Adjusting the biaxial strain in the (10-10) plane to set the volume per atom of Zn5Se2S3 (R3m)

In this section, the biaxial strain in the (10-10) plane was sought at which the volume per atom of Zn5Se2S3 (R3m) reached 20.560 Å³ to within 0.050 Å³. The runs were made with LDA in VASP. Calculations could be performed at -1.5, 0, +1.5 and +3 %, and at these settings alone.

At 0 %, the first calculation yielded 19.863 Å³. The current result was too low. As stretching a crystal usually gives it more volume, the setting was moved to +3 %, where the value came out at 20.555 Å³. This result met the target of 20.560 Å³ within the tolerance, which ended the search after two runs.